This experiment determines, with PBE in the unnamed plane-wave code, the thickness of a film with (100) faces at which TiW2 (C2/m) has a density of states near the Fermi level within 0.002 states/eV per atom of 1.103 states/eV per atom. The available settings are limited to 3.9, 7.8, 11.8 and 15.7 Å, and each run uses one of these.

The first run is made at 7.8 Å and gives 1.167 states/eV per atom. With the result above the target and only one point available, a probe at 15.7 Å follows and yields 1.098 states/eV per atom. Between 7.8 Å and 15.7 Å the result passes the target. The intermediate setting 11.8 Å gives 1.103 states/eV per atom. That lies within the tolerance, and no further runs are needed.